# Volume per atom of Se (P3_121) as a function of biaxial strain in the plane normal to [001]

Which biaxial strain in the plane normal to [001] brings the volume per atom of Se (P3_121) to 28.1 Å³, within 0.2 Å³? r2SCAN calculations in the unnamed code are made at several settings to find out. Runs are available only at -3.27, -2.46, 0, +0.93 and +3.4 %.

Starting at 0 % gives a value of 29.2 Å³. It is known that stretching a crystal usually gives it more volume. The value so far being too high, -2.46 % was chosen next and gave 28.1 Å³. This meets the target of 28.1 Å³ within the tolerance, and the search stops after two runs.